**Adjusting biaxial strain in the (0001) plane to reach a set electronic permittivity for Ge3N4 (P6_3/m)**

Search over the biaxial strain in the (0001) plane for Ge3N4 (P6_3/m), target electronic permittivity 5.090, tolerance 0.001. Method PBEsol, program unnamed. Settings that can be run are limited to -3.6, -2.4, -1.2 and 0 %.

First run at 0 %: 5.186. The starting setting was the end of the available range, and its value was too high. The search can move in one direction only. Next: −1.2 %, giving 5.125. Straight-line estimate: −1.9 %. Next run at the nearest available setting, −2.4 %. Result 5.093. The step was in the right direction but fell short. At −3.6 % the result is 5.090. The target was 5.090, and this result is within tolerance. Done.